Among 12 crystals of three elements, we seek one whose formation energy is −1.682 eV/atom, within 0.080 eV/atom. Calculations with PBEsol in VASP check the candidates one at a time. Earlier calculations give the mean nearest-neighbour distance of each candidate. The table lists them.

```
candidate  structure  mean nearest-neighbour distance (Å)
LiInS           C2/m                                 2.41
Ga8As5P3          P2                                 2.39
CoCuPt2         P2/m                                 2.62
CrSiO4          Cmmm                                 1.81
YMn2Si2       I4/mmm                                 2.46
GdCoNi4         Cmmm                                 2.45
CoCu2Ag         R-3m                                 2.52
Al3InNi4       Im-3m                                 2.54
Mn3Co2Ni        Cmmm                                 2.44
InTlS2        I4/mcm                                 2.70
BiOF          P4/nmm                                 2.42
MgAs2O6     P4_2/mnm                                 1.87
```

For crystals of three elements, earlier results point one way. When the mean nearest-neighbour distance is larger, the formation energy is mostly higher too. That helps decide which candidate to try.

LiInS comes first. It gives −0.551 eV/atom. Too high. MgAs2O6 has a smaller mean nearest-neighbour distance, namely 1.87 Å, so it comes next. It gives −1.631 eV/atom. This crystal is the one that was sought, and the search stops.